## Matching a set density within crystals of space group P3m1 that contain iodine

For 14 crystals of space group P3m1 that contain iodine, the question is which one has a density of 4.430 g/cm³, give or take 0.100 g/cm³. The density of each candidate is calculated in turn with PET-OMat-S+D3(BJ) in UPET. Known values of mean atomic mass for all candidates are listed here.

| candidate | mean atomic mass (u) |
|---|---|
| Zn4P2IBr | 66.28 |
| Cd2AsI | 106.66 |
| CdI2 | 122.07 |
| LuCuAsI | 110.08 |
| CuAuI2 | 128.58 |
| BiTeI | 154.49 |
| LuCuSbI | 121.79 |
| LuCuBiI | 143.60 |
| LuCuPI | 99.10 |
| Ca2PI | 59.51 |
| PbI2 | 153.67 |
| Ca2BiI | 104.01 |
| ZrPI | 83.03 |
| Be2SbI | 66.67 |

The choice of candidates follows a pattern seen in earlier results for crystals of space group P3m1 that contain iodine: a higher mean atomic mass mostly comes with a higher density.

Starting with LuCuSbI, the calculation gives 7.060 g/cm³. The result exceeds the target. Moving to a lower mean atomic mass, the next candidate is Zn4P2IBr (66.28 u), which gives 4.525 g/cm³. Here the search is complete. This is the crystal that matches 4.430 g/cm³.